### Locating a prescribed elastic constant C11 among crystals of space group P3m1

Task: among 13 crystals of space group P3m1, find one with an elastic constant C11 of 269.4 GPa (tolerance 10.0 GPa). Method: SevenNet-l3i5, in SevenNet 0.13.0, one candidate per run. For each candidate, the mean nearest-neighbour distance is already available from earlier calculations:

| candidate | mean nearest-neighbour distance (Å) |
|---|---|
| TiTaN2 | 1.9744 |
| Co3Ni2Pd5 | 2.5659 |
| GaBP2 | 2.0744 |
| Ni3PtSiPb | 2.4214 |
| MgSnN2 | 2.0716 |
| TaNbN | 2.1807 |
| Zn2CdHg3Te6 | 2.7862 |
| MgZnCdSe3 | 2.5616 |
| HfSi7C8 | 1.9107 |
| Cd5HgSe3S3 | 2.6061 |
| InCoAu2Sb | 2.7296 |
| TaSi7Ge4C4 | 2.1362 |
| LaY2TiO6 | 2.2408 |

Earlier results for crystals of space group P3m1 show that those with a larger mean nearest-neighbour distance mostly have a lower elastic constant C11. This guides the choice among the candidates. Run 1, LaY2TiO6: 125.2 GPa. Too low. Next candidate, smaller in mean nearest-neighbour distance: TiTaN2 (1.9744 Å), with 260.1 GPa. This crystal is the one sought, and the search ends.